We look for the biaxial strain in the (001) plane at which the volume per atom of AlIn2Sb3 (I-4m2) reaches 33.45 Å³, within 0.03 Å³, using r2SCAN in VASP. We can run at -0.5, 0, +0.5 and +1 % only.

We start at 0 % and obtain 33.20 Å³. So far the result is too low. Given that stretching a crystal usually gives it more volume, +1 % is the natural next step, and it gives 33.52 Å³. Next comes +0.5 %, between 0 % and +1 %, where the target lies. It gives 33.37 Å³. The search ends without a match. Between the neighbouring settings +0.5 % and +1 % the results bracket 33.45 Å³, but both miss the tolerance. +1 % comes closest at 33.52 Å³. Interpolating linearly, the target would be reached at about +0.77 %.